Lattice parameter b of W2MoSi6 (C222) as a function of share of Si replaced by Ge

Calculations in VASP 6.6.1 with PBE are used here. They should find the share of Si replaced by Ge at which W2MoSi6 (C222) reaches a lattice parameter b of 8.12 Å, within 0.03 Å. Each run must use one of the listed settings. These are 0, 16.7, 50, 83.3 and 100 %.

We start at 16.7 %. The result is 8.07 Å. The result is too low. One run says nothing about direction. So 50 % is tried. The result is 8.20 Å. Between 16.7 % and 50 % lies the target, 8.12 Å. These two settings are neighbours. Yet neither result is within the tolerance. The nearer one is 16.7 %, giving 8.07 Å. Drawing a straight line between them, the target is reached at about 30 %.